## Screening films that contain germanium for a target work function

Using GPAW with PBE, 9 films that contain germanium are screened one at a time for a work function of 4.51 eV, within 0.03 eV. Earlier calculations give the mean nearest-neighbour distance for every candidate, as listed below.

```json
[
  {"candidate": "W2MoSi4Ge2(001)", "crystal structure": "C2", "film": "20.1 Å", "mean nearest-neighbour distance (Å)": 2.541},
  {"candidate": "SrAlGe(11-20)", "crystal structure": "P-6m2", "film": "10.8 Å", "mean nearest-neighbour distance (Å)": 2.804},
  {"candidate": "Ge3Br(0001)", "crystal structure": "–", "film": "10 Å, H-capped, Br at the surface", "mean nearest-neighbour distance (Å)": 2.412},
  {"candidate": "Si2Ge3C3(11-20)", "crystal structure": "P3m1", "film": "4.9 Å", "mean nearest-neighbour distance (Å)": 1.904},
  {"candidate": "NiIrRu2Ge2(001)", "crystal structure": "P-4m2", "film": "6.2 Å", "mean nearest-neighbour distance (Å)": 2.617},
  {"candidate": "WSiGe(010)", "crystal structure": "Cmmm", "film": "16.2 Å", "mean nearest-neighbour distance (Å)": 2.612},
  {"candidate": "CaBe2Ge2(100)", "crystal structure": "P4/nmm", "film": "12.1 Å", "mean nearest-neighbour distance (Å)": 2.469},
  {"candidate": "ZrGe(001)", "crystal structure": "Pnma", "film": "10.8 Å", "mean nearest-neighbour distance (Å)": 2.725},
  {"candidate": "LaCo2Ge2(101)", "crystal structure": "I4/mmm", "film": "3.8 Å", "mean nearest-neighbour distance (Å)": 2.283}
]
```

Among films that contain germanium, a larger mean nearest-neighbour distance has mostly gone with a smaller work function in earlier results, and the search uses this as a guide. The first candidate is Ge3Br(0001), and its work function comes out as 5.38 eV. That is too high, so a crystal with a larger mean nearest-neighbour distance is next: SrAlGe(11-20), with a mean nearest-neighbour distance of 2.804 Å. It gives 3.73 eV. The next choice follows a straight line through the last two results, which reaches the target at a mean nearest-neighbour distance near 2.619 Å. Nearest remaining is NiIrRu2Ge2(001) (2.617 Å), with 4.49 eV. Since this crystal fits, the search stops after three runs.